For ZrHfMo2N4 (Pmm2), the biaxial strain in the (001) plane giving an in-plane stress of -13.982 GPa (within 1.000 GPa) is determined by PBEsol calculations in VASP. Calculations are available only at -2, -1, +1 and +2 %.

We start at +1 % and obtain 6.152 GPa. Because more stretching needs more tensile stress, a value that is too high points to the next setting, -2 %. It gives -13.612 GPa. With the target of -13.982 GPa met within tolerance, no further run is needed. The search took two runs.